Which of 14 crystals that contain sulfur has a minimum direct gap of 1.872 eV, within 0.090 eV? The minimum direct gap is calculated for one candidate at a time, with AM05 in SIESTA. The table lists the candidates with their formation energy. The values come from earlier calculations.

```
candidate             formation energy (eV/atom)
Mg3Cd4Se5S2 (R3m)                          -0.86
Mg2SeS (P-4m2)                             -1.31
Al5AgS8 (F-43m)                            -0.94
Zn2SeS (P-4m2)                             -0.70
Mg6Se5S (P3m1)                             -1.24
Zn2CdS3 (P3m1)                             -0.62
FeTeS (Pmn2_1)                             -0.27
Cd6Se5S (P3m1)                             -0.55
Pb4Te2SeS (C2/m)                           -0.50
Li4SiGeS6 (P1)                             -1.03
AlGaAg2S4 (I-4)                            -0.64
Mg2Zn3S5 (R3m)                             -0.92
Hg3Pb3TeSe2S3 (P31m)                       -0.31
MgPbSeS (R3m)                              -0.93
```

Earlier results for crystals that contain sulfur show that those with a higher formation energy mostly have a smaller minimum direct gap. This trend guided the choice of candidates. The search begins with Mg2Zn3S5, which gives 2.495 eV. This is too high. A crystal with a higher formation energy is next. This is Zn2SeS, with a formation energy of -0.70 eV/atom. It gives 1.839 eV. This crystal is therefore the one sought.